Selection of a crystal by maximum gap near the Fermi level from point defects in crystals that contain boron

Among 10 point defects in crystals that contain boron, one with a maximum gap near the Fermi level of 1.132 eV, within 0.090 eV, was sought. Candidates were calculated one after another with GFN1-xTB in tblite.

Earlier calculations had already given the distance to the site's neighbours for every candidate. These values are shown in the table.

| candidate | crystal structure | defect | mean distance to neighbours (Å) |
|---|---|---|---|
| BAs | zinc blende | Ge-doped, cell of 32 atoms | 2.0680 |
| GaB5As6 | Cm | Ge-doped, cell of 36 atoms | 2.0726 |
| B3PN2 | Cm | S-doped, cell of 36 atoms | 1.9195 |
| B6P5N | Cm | 6.67% S | 2.0303 |
| B6AsP5 | Cm | Se-doped, cell of 24 atoms | 2.1109 |
| B4P3N | P-43m | Se-doped, cell of 32 atoms | 2.0368 |
| BP | zinc blende | S-doped, cell of 32 atoms | 2.0269 |
| B3AsP2 | Imm2 | S-doped, cell of 30 atoms | 2.0229 |
| BN | Fmm2 | O-doped, cell of 24 atoms | 1.4726 |
| AlB5N6 | Cm | C-doped, cell of 48 atoms | 1.6207 |

Earlier data on point defects in crystals that contain boron linked a larger distance to the site's neighbours with a smaller maximum gap near the Fermi level in most cases. This relation, limited to point defects in crystals that contain boron, directed the search.

First, Ge-doped GaB5As6 was calculated. Its maximum gap near the Fermi level came out as 0.595 eV.

Since the value fell short of the target, S-doped B3PN2 was chosen for its smaller distance to the site's neighbours of 1.9195 Å. Its result was 1.716 eV.

A straight line through the two latest results set the target near a distance to the site's neighbours of 1.9993 Å, so S-doped B3AsP2, at 2.0229 Å, was calculated next. It gave 1.901 eV.

With S-doped B3AsP2 the result moved away from the target, contrary to the rule of thumb. More than the distance to the site's neighbours was involved, so the search went on. Since the value exceeded the target, Ge-doped BAs was chosen for its larger distance to the site's neighbours of 2.0680 Å. Its result was 1.142 eV.

This crystal met the target, so the search stopped here.